This search goes through 8 antimony-doped crystals for a maximum gap near the Fermi level of 0.79 eV, within 0.06 eV. PBE calculations in GPAW treat one candidate at a time. From earlier calculations, the distance to the site's neighbours is known for every candidate:

```
candidate	crystal structure	defect	mean distance to neighbours (Å)
SiGeO4	I-4	Sb-doped, cell of 30 atoms	2.00
MnSe	R-3m	Sb-doped, cell of 28 atoms	2.85
Ga7Te10	R32	Sb-doped, cell of 34 atoms	2.67
Si3Ge	P-3m1	Sb-doped, cell of 32 atoms	2.59
As2Se3	–	Sb-doped, sheet, cell of 30 atoms	2.75
TiSi2SnO8	Immm	Sb-doped, cell of 36 atoms	2.03
Si2GeC	I-42d	Sb-doped, cell of 32 atoms	2.54
TiSi5C6	P3m1	Sb-doped, cell of 48 atoms	2.09
```

In earlier results for antimony-doped crystals, distance to the site's neighbours and maximum gap near the Fermi level mostly move in opposite directions. A candidate with a larger distance to the site's neighbours is therefore expected to have a smaller maximum gap near the Fermi level.

1. Sb-doped Si2GeC comes first. Its maximum gap near the Fermi level is 0.22 eV.
2. The last result is too low. A smaller distance to the site's neighbours points to Sb-doped TiSi2SnO8 (2.03 Å), which gives 1.79 eV.
3. That is too high, so the next candidate has a larger distance to the site's neighbours: Sb-doped TiSi5C6, at 2.09 Å. It gives 1.25 eV.

The search ends here without a match. Going by the results so far and the search rule, the wanted crystal should have a distance to the site's neighbours between 2.09 Å and 2.54 Å. None of the untried candidates falls in that range. The closest result was that of Sb-doped TiSi5C6, at 1.25 eV.